Finding a target formation energy among crystals that contain gallium

I looked among 10 crystals that contain gallium for a formation energy of -0.374 eV/atom, within 0.010 eV/atom. The formation energy was calculated for one candidate after another, with PBE in the unnamed code.

The table below lists the volume per atom of each candidate, taken from earlier calculations.

| candidate | structure | volume per atom (Å³) |
|---|---|---|
| Ga4AsP3 | Amm2 | 21.541 |
| AlGa2In2P5 | I-4m2 | 22.999 |
| GaInSbAs | R3m | 30.070 |
| AlGaAsP | Cm | 22.195 |
| Ga5InAs3P3 | P31m | 23.107 |
| ScGa2N3 | P3m1 | 12.715 |
| Ga6BiSb5 | P-4m2 | 30.561 |
| Ga6PN5 | P31m | 13.025 |
| Li2GaSb | Heusler | 19.224 |
| GaInAs2 | P3m1 | 26.667 |

I relied on a trend seen in earlier results for crystals that contain gallium: where the volume per atom is larger, the formation energy is mostly higher as well.

1. A first run for Ga5InAs3P3 gives -0.332 eV/atom.
2. The result lies above the target, so the next candidate was Ga4AsP3, with a smaller volume per atom of 21.541 Å³. Its result is -0.406 eV/atom.
3. A straight line through the last two results puts the target at a volume per atom of about 22.218 Å³. Of the remaining candidates, AlGaAsP comes closest (22.195 Å³), and it gives -0.456 eV/atom.
4. The rule of thumb failed for AlGaAsP, whose result moved away from the target. The volume per atom is not the only factor, so I went on with the search. Since the result is too low, the next candidate has a larger volume per atom. I chose AlGa2In2P5 (22.999 Å³), which gives -0.373 eV/atom.

So this is the crystal that the search was meant to find, reached after four runs.